Which of 11 films with (010) faces has an ionisation energy of 4.747 eV, within 0.100 eV? We calculate the ionisation energy with rev-vdW-DF2 in CP2K, one candidate at a time. All structures here are relaxed beforehand with PBE.

The table lists the band gap of every candidate, taken from earlier calculations.

```
candidate       crystal structure                     film  band gap (eV)
LiSbSe2(010)               P2_1/m                   14.4 Å           0.37
ZrHfSeO3(010)                   –  10 Å, Se at the surface           1.91
AlIn2AsP2(010)               Imm2                   12.4 Å           1.12
ZrHfO4(010)                     –   10 Å, O at the surface           3.31
Ga2InN3(010)                 Imm2                    5.0 Å           0.96
Ga5AsP4(010)                   Cm                    3.9 Å           1.81
Sc4InN5(010)                 Immm                    4.6 Å           1.06
ZrHfSO3(010)                    –   10 Å, S at the surface           2.35
Rb2NiTe2(010)                Immm                    8.2 Å           0.54
Ge3TeSeS(010)                  Cm                    8.0 Å           0.77
Si3Ge3SnC(010)                 Cm                    3.8 Å           0.71
```

Among films with (010) faces, a larger band gap mostly goes with a higher ionisation energy, according to earlier results. This guides our next pick.

For Rb2NiTe2(010), our first candidate, the ionisation energy is 3.553 eV. The value is too low. Next comes AlIn2AsP2(010), whose band gap of 1.12 eV is larger, and it gives 5.340 eV. We fit a straight line to the last two results and read off a band gap of about 0.93 eV. Next is Ga2InN3(010), whose band gap of 0.96 eV is closest. It gives 6.043 eV. Contrary to the rule of thumb, Ga2InN3(010) takes us further from the target. Clearly, the band gap is not all that counts. We need a lower value, so we choose Si3Ge3SnC(010), with a smaller band gap of 0.71 eV. Its result is 4.759 eV. The result lies within the tolerance of the target, which makes this the crystal we seek.